Our target is a uniaxial stress of 2.991 GPa for Y2C (R-3m), within 0.300 GPa, and the setting to vary is the strain along [0001] under uniaxial stress. Each run is an r2SCAN calculation in the unnamed plane-wave code. The choice is limited, as the calculations can be carried out only at -3, -1.5, +1.5 and +3 %.

A first calculation at -3 % comes out at -3.542 GPa. Because more stretching needs more tensile stress, a value that is too low points towards -1.5 %. Running that setting yields -1.707 GPa. Drawing a straight line through the two most recent results puts the target near +2.3 %. We run at +3 %, the closest setting on offer, and get 2.984 GPa. Close enough to the target of 2.991 GPa, that result ends the search.